# Screening crystals of space group Pm that contain arsenic by bulk modulus

Here the task is to find, among 13 crystals of space group Pm that contain arsenic, a crystal whose bulk modulus is 59.33 GPa, with a tolerance of 1.00 GPa. Each candidate is calculated separately with PET-MAD-S 1.6, running UPET 0.3.1. I start from the formation energy of the candidates, which is known from earlier calculations:

```
candidate       formation energy (eV/atom)
Ga4In6SbAs3P6                      -0.3602
Al5InSb2As4                        -0.4249
AlGaIn2SbAs3                       -0.3514
Ag6AsPSe8                          -0.1446
Al2Ga4SbAs5                        -0.4250
Al3GaSb3As                         -0.3025
Al2In2BiAs3                        -0.3349
Ga4SbAs2P                          -0.3802
Cu4BiAsP2S4                        -0.2447
AlGa7SbAs5P2                       -0.4363
Al2GaIn5Sb2As6                     -0.3519
GaAl3As4                           -0.5617
B5Sb3As8                            0.2218
```

For crystals of space group Pm that contain arsenic, I know from earlier results that the bulk modulus mostly falls as the formation energy rises. Where I need a lower bulk modulus, I pick a candidate whose formation energy is higher.

Starting with Al2In2BiAs3, I get 54.58 GPa. Since the value lies below the target, I choose a crystal with a lower formation energy. This is Al5InSb2As4 (-0.4249 eV/atom), which gives 58.97 GPa. This is close enough to the target of 59.33 GPa, so I stop here with this crystal after two runs.